The pressure at which the band gap of AlAgTe2 (I-42d) comes to 1.325 eV, within 0.020 eV, is sought. Calculations were performed with PBEsol in VASP 6.6.1. No settings other than 0, 1.5, 3 and 4.5 GPa were considered in the calculations.

The first run, at 0 GPa, gives 1.095 eV.

The extreme setting used first gave too low a value. Consequently, only the settings on one side were left to be tried, and the run with 3 GPa followed, yielding 1.317 eV. The target 1.325 eV is thereby reached within the tolerance, and no further runs were made.